# Maximum zone-centre phonon frequency without LO shift across elemental crystals and choice of a crystal with the wanted value

The aim is to identify, among 10 elemental crystals, one with a maximum zone-centre phonon frequency without LO shift of 137.1 cm⁻¹ (within 20.0 cm⁻¹), calculating candidates one after another with r2SCAN+D3(BJ) in GPAW. Listed below is the mean nearest-neighbour distance for each candidate, as known from earlier calculations.

| candidate | mean nearest-neighbour distance (Å) |
|---|---|
| As (R-3m) | 2.51 |
| Te (P3_121) | 2.84 |
| S (P3_121) | 2.07 |
| Cd (hcp) | 2.96 |
| C (diamond) | 1.54 |
| S (P3_221) | 2.07 |
| Sn (diamond) | 2.83 |
| Se (P3_121) | 2.39 |
| Ge (diamond) | 2.45 |
| Tl (hcp) | 3.38 |

The choice of candidates was guided by earlier results for elemental crystals, in which those with a larger mean nearest-neighbour distance mostly show a lower maximum zone-centre phonon frequency without LO shift. The search opens with Sn, whose maximum zone-centre phonon frequency without LO shift comes out at 193.7 cm⁻¹. Too high. A crystal with a larger mean nearest-neighbour distance is chosen, Cd (2.96 Å), and gives 93.7 cm⁻¹. A linear estimate from the last two results places the target near a mean nearest-neighbour distance of 2.90 Å, so Te, at 2.84 Å the closest among those left, is calculated next. It yields 137.4 cm⁻¹. This crystal is therefore the one sought, and the search ends here.